Among 12 crystals of four elements, a crystal is sought whose minimum direct gap equals 1.62 eV, within 0.10 eV. Each candidate is calculated in turn with LDA in GPAW. The calculations start from structures previously relaxed with PBEsol. Each candidate's mean atomic mass, known beforehand, is given in the following table.

```
candidate   structure  mean atomic mass (u)
NaLaTi2O6        Amm2                    35
BaTiAl2O6      P4/mmm                    34
Y2ScInN4         C2/m                    49
AuSbTe2O8          P2                    58
NaLaTi2O6      P4/mmm                    35
BaCaCu4O4       I-4m2                    50
CaLiAlF6         P312                    21
Ba2SrSn3O9       Cmmm                    57
Ba2ZnWO6        Fm-3m                    62
NaIO2F2          Cmcm                    37
Sc2AlGaO6       P-6m2                    28
TiCu2HgS4       I-42m                    63
```

Among crystals of four elements, a higher mean atomic mass has mostly gone with a smaller minimum direct gap in earlier results. The choice of candidate follows this. The first candidate is NaLaTi2O6 (Amm2), with a calculated minimum direct gap of 2.12 eV. Because the last result is too high, NaIO2F2 is chosen next for its higher mean atomic mass, 37 u. It yields 4.19 eV. Against expectation from the mean atomic mass, the value for NaIO2F2 lies further from the target. Other factors evidently play a part, and the search continues. Since the result exceeds the target, the next candidate is AuSbTe2O8, with a higher mean atomic mass of 58 u. Its result is 0.65 eV. A straight line through the last two results places the target at a mean atomic mass of about 52 u. Of the remaining candidates, BaCaCu4O4 comes closest (50 u), and it gives 1.69 eV. The result matches the target of 1.62 eV within the tolerance, so this is the crystal that was looked for.